### Search over biaxial strain in the (001) plane for a target in-plane stress of In4SbAsP2 (P-4m2)

It is to be determined at which biaxial strain in the (001) plane the in-plane stress of In4SbAsP2 (P-4m2) is 0.97 GPa, with a tolerance of 0.10 GPa. PBE+D3(BJ) calculations in CP2K are used for this. Only the settings -1.5, -0.75, +0.75 and +1.5 % are available for the runs.

A first run was made at +0.75 %, giving 0.53 GPa. Because more stretching needs more tensile stress, a value that is too low indicates on which side the next setting should lie. The run is therefore made with +1.5 %. It gives 1.03 GPa.

This agrees with the target of 0.97 GPa within the tolerance. The search is therefore completed, after two runs. The setting that would give exactly 0.97 GPa is estimated at about +1.410 % by interpolation between the runs.